## Finding a crystal with a chosen maximum zone-centre phonon frequency without LO shift among crystals that contain cadmium

Which of 8 crystals that contain cadmium has a maximum zone-centre phonon frequency without LO shift of 208 cm⁻¹, within 10 cm⁻¹? To answer this, candidates are calculated one after another with PBE in the unnamed plane-wave code. Earlier calculations give the following values of volume per atom for the candidates.

```
candidate            volume per atom (Å³)
Na2CdSi (F-43m)                     21.14
Cs2Cd2I3Cl3 (P-4m2)                 37.38
CdF2 (fluorite)                     13.73
Li2CdSiS4 (I-4)                     21.26
CdHgTeS (P-4m2)                     31.24
Zn2CdO3 (Cmc2_1)                    13.65
Ba4CdHgSn2 (R-3m)                   38.24
Li4CdP2 (R-3m)                      19.19
```

The choice was guided by earlier results for crystals that contain cadmium, among which those with a larger volume per atom mostly have a lower maximum zone-centre phonon frequency without LO shift.

Li2CdSiS4 is calculated first, with a result of 488 cm⁻¹. Because this is too high, we move to a larger volume per atom and calculate Ba4CdHgSn2, whose volume per atom is 38.24 Å³. This gives 89 cm⁻¹. A straight line through the last two results puts the target at a volume per atom of about 33.18 Å³. Of the remaining candidates, CdHgTeS comes nearest (31.24 Å³), and it gives 231 cm⁻¹. This is too high, so a crystal with a larger volume per atom is next: Cs2Cd2I3Cl3, whose volume per atom is 37.38 Å³. It gives 211 cm⁻¹. The search stopped here, since this crystal gives the required value within the tolerance.